We sought, among 8 films that contain nitrogen, a crystal with an ionisation energy of 6.0 eV, within 0.1 eV. The ionisation energy was calculated for one candidate at a time with rev-vdW-DF2 in CP2K 2026.2. All calculations used structures that had been relaxed beforehand with PBE.

Earlier calculations provide the band gap for every candidate. These values are collected in the following table.

| candidate | crystal structure | film | band gap (eV) |
|---|---|---|---|
| ScAl2InN4(11-20) | R-3m | 6.2 Å | 0.166 |
| Sc4InN5(010) | Immm | 6.8 Å | 0.718 |
| Ga2InN3(010) | Imm2 | 5.0 Å | 0.963 |
| ScN(001) | rock salt | 4.5 Å | 0.515 |
| AlBN2(11-20) | R3m | 5.7 Å | 2.357 |
| AlBPN(11-20) | P3m1 | 4.8 Å | 1.490 |
| YSc4N5(100) | C2/m | 18.8 Å | 0.276 |
| Si3N4(0001) | P6_3/m | 7.3 Å | 1.904 |

Among films that contain nitrogen, a larger band gap has in earlier results mostly gone with a higher ionisation energy. The selection of candidates was guided accordingly.

Starting with AlBPN(11-20), the calculated ionisation energy is 5.7 eV. This is too low, so a crystal with a larger band gap was chosen next: Si3N4(0001), with a band gap of 1.904 eV. It gives 6.0 eV. This is the crystal sought, identified after two runs.